## Adjusting biaxial strain in the (10-10) plane to reach a specified density in Y2GaInO6 (P-6m2)

The aim is to find the biaxial strain in the (10-10) plane at which Y2GaInO6 (P-6m2) has a density of 5.749 g/cm³, within 0.006 g/cm³. Each run is a PBEsol calculation in VASP 6.6.1. The choice of setting is restricted to -1, -0.5, 0, +0.5 and +1 %.

Starting at 0 % gives 5.776 g/cm³. The search moves to +0.5 %, because the value is too high and stretching a crystal usually lowers its density. At +0.5 % the result is 5.748 g/cm³. This matches the target within tolerance. Two runs in total. An interpolation between the runs gives about +0.482 % for exactly 5.749 g/cm³.